Matching a set surface energy within a group of films that contain indium

This search covers 12 films that contain indium. The goal is a surface energy of 0.676 J/m², within 0.070 J/m². Candidates are calculated one at a time with PBEsol in VASP 6.6.1. The table below lists the mean nearest-neighbour distance of each candidate from earlier calculations.

```
candidate           crystal structure    film  mean nearest-neighbour distance (Å)
Ca2In(010)                       Pnma   5.3 Å                                3.223
AlGaInSb3(010)                     Cm  19.9 Å                                2.676
Sc5InN6(100)                     C2/m   9.6 Å                                2.111
GaIn2As2P(11-20)                 P3m1   6.2 Å                                2.491
Ga2In2SbAs3(11-20)                R3m   6.4 Å                                2.538
ScAl2InO6(10-10)                P-3m1   8.4 Å                                1.895
AlInO3(11-20)                     R3c   5.2 Å                                1.912
Ga2InP3(100)                    I-4m2   7.9 Å                                2.371
Al4InP5(11-20)                    R3m   5.9 Å                                2.359
YSc3In2N6(100)                   C2/m  14.6 Å                                2.200
Ga3In2Sb5(100)                   Imm2   6.7 Å                                2.684
GaInCu2O4(11-20)                P-3m1   6.3 Å                                1.866
```

For films that contain indium, earlier results link two properties. A larger mean nearest-neighbour distance mostly comes with a lower surface energy. We pick candidates with this in mind.

First comes Al4InP5(11-20). The calculated surface energy is 0.949 J/m².

The last result is too high. We therefore try GaIn2As2P(11-20), whose mean nearest-neighbour distance of 2.491 Å is larger. This gives 0.645 J/m².

The result is close enough to the target. This crystal is the answer.